**Search for the strain along [1-100] under uniaxial stress that sets the minimum direct gap of SiO2 (P3_221)**

We determine, with PBE calculations in the unnamed code, the strain along [1-100] under uniaxial stress that brings the minimum direct gap of SiO2 (P3_221) to 5.879 eV within 0.005 eV. Calculations are available only at 0, +1, +2 and +3 %.

A first calculation at 0 % gives 5.976 eV. With the extreme setting already giving too high a value, only settings in one direction are left to test. Next is +1 %, with a result of 5.952 eV. The change was in the right direction, though too small, so +3 % is tried next, with 5.879 eV. With this result inside the tolerance, the search is complete after three runs.